### Searching among crystals of four elements for a prescribed formation energy

The question here is which of 16 crystals of four elements has a formation energy of -1.986 eV/atom, within 0.090 eV/atom. The formation energy is calculated with PBEsol in the unnamed plane-wave code, for one candidate at a time.

For each of the candidates, the mean nearest-neighbour distance has been determined in previous calculations. The values are as follows.

```
candidate	mean nearest-neighbour distance (Å)
Ni2Pt2SiGe (Cm)	2.36
Ba2SrFe3O9 (P-3m1)	2.08
WMoSiB (P3m1)	2.32
Zr3HfNb4N8 (P-6m2)	2.21
MgZn5Te3S3 (P31m)	2.42
In4SbAsP2 (I-42m)	2.61
GaCuTeSe (I2_12_12_1)	2.45
Zr2VWO8 (Cmmm)	1.98
Ga3AsP2O12 (C2)	1.63
Ta2Nb2VN5 (P-6m2)	2.18
TaCrMoC3 (P3m1)	2.13
TaVMoO8 (Cm)	1.79
CrMoGe2S2 (P2/m)	2.35
MgHg3S2O2 (P3m1)	2.29
TiNbPtRu (P4mm)	2.64
HfAlCN (P3m1)	2.14
```

In earlier results for crystals of four elements, the mean nearest-neighbour distance and the formation energy have mostly risen together, so that a larger mean nearest-neighbour distance points to a higher formation energy. This serves as a guide for the search. The first candidate is MgHg3S2O2, whose formation energy comes out as -0.579 eV/atom. Since the result exceeds the target, we turn to a smaller mean nearest-neighbour distance and take TaVMoO8, with 1.79 Å, which gives -2.354 eV/atom. A straight line through the last two results puts the target at a mean nearest-neighbour distance of about 1.89 Å. Of the candidates left, Zr2VWO8 comes nearest, with 1.98 Å, and it gives -2.747 eV/atom. The result for Zr2VWO8 has moved away from the target, against the rule of thumb, so the mean nearest-neighbour distance cannot be all that counts. The search nevertheless goes on. Being too low, this points towards a larger mean nearest-neighbour distance. The candidate Ta2Nb2VN5, with a mean nearest-neighbour distance of 2.18 Å, gives -1.305 eV/atom. The last two results, read as a straight line, place the target at a mean nearest-neighbour distance of about 2.09 Å. This points to Ba2SrFe3O9, the nearest of the remaining candidates at 2.08 Å, which gives -2.047 eV/atom. This is the crystal that was sought, and the search ends here.